Tuning the lattice parameter a of SiGe (Pm) by share of Ge replaced by Sn

I look for the share of Ge replaced by Sn that gives SiGe (Pm) a lattice parameter a of 7.41 Å, within 0.03 Å. Method: PBEsol, run in CP2K. Only 0, 25, 50, 75 and 100 % can be computed, so I stay with those.

First run, at 75 %: 7.28 Å.

The result is too low. With only one point I do not know which way to move, so I run 25 %: 7.01 Å.

A straight line through the last two runs reaches the target at about 99 %. The nearest setting available is 100 %, which gives 7.42 Å.

That is within the tolerance, so I stop here.